## Finding a crystal with a chosen elastic constant C11 among crystals that contain oxygen

Which of 9 crystals that contain oxygen has an elastic constant C11 of 164.93 GPa, within 8.00 GPa? We calculate the elastic constant C11 for one candidate at a time. Each run uses LDA in VASP.

For each candidate, the formation energy is already known from previous calculations. The table collects them.

```
candidate           formation energy (eV/atom)
La2ScAlO6 (P4/mmm)                      -3.747
SrNbSeO2 (P4/mmm)                       -2.374
Ca2Pt3O8 (R-3m)                         -1.748
Na2TaNbO6 (R3)                          -2.938
ZnCdO2 (P3m1)                           -1.415
GaInO3 (R3c)                            -2.067
CuScO2 (R-3m)                           -2.678
Zn4SeO7 (F-43m)                         -1.269
ZnO (P4_2/mnm)                          -1.686
```

Earlier results for crystals that contain oxygen show a trend. Those with a higher formation energy mostly have a lower elastic constant C11. We use this to choose the next candidate.

1. We start with CuScO2. The result is 231.68 GPa.
2. This is too high. So we pick a crystal with a higher formation energy: GaInO3, with -2.067 eV/atom. It gives 352.36 GPa.
3. The result for GaInO3 moved away from the target. This goes against the rule of thumb. So the formation energy is not all that counts. We continue the search. We are above the target. Next is Zn4SeO7, with a higher formation energy of -1.269 eV/atom. Its result is 162.15 GPa.

This is the crystal we were looking for. The search stops here.